**Matching a required formation energy within crystals that contain scandium**

Among 11 crystals that contain scandium, I looked for one with a formation energy of −0.89 eV/atom to within 0.10 eV/atom, running LDA in SIESTA on one candidate after the other.

For each candidate, the volume per atom from earlier calculations is as follows.

| candidate | volume per atom (Å³) |
|---|---|
| ScAuSi (P-6m2) | 16.927 |
| Sc2CuAg (P4mm) | 17.291 |
| Sc2Si2O7 (C2/m) | 11.124 |
| ScAuIN (R3m) | 18.009 |
| ScHfV2Al4Sb4 (C222) | 18.235 |
| Sc4GeC2 (R3m) | 17.740 |
| YScIn2N4 (Pmm2) | 12.462 |
| Sc4Te5Se (Cm) | 26.155 |
| Ba2ScTaO6 (Fm-3m) | 13.417 |
| Y3Sc2Al3N8 (Cm) | 11.844 |
| LiScZr2O6 (C2/m) | 13.696 |

Earlier results for crystals that contain scandium show that those with a larger volume per atom mostly have a higher formation energy. That guides the choice of the next candidate. Starting with Sc2Si2O7, the calculated formation energy is −3.57 eV/atom. The result is below the target, so I moved to a crystal with a larger volume per atom, namely ScHfV2Al4Sb4 at 18.235 Å³. It gives −0.18 eV/atom. A straight line through the last two results puts the target at a volume per atom of about 16.746 Å³. Of the remaining candidates, ScAuSi comes closest with 16.927 Å³, and it gives −0.85 eV/atom. That is within the tolerance, so this crystal is the one being looked for.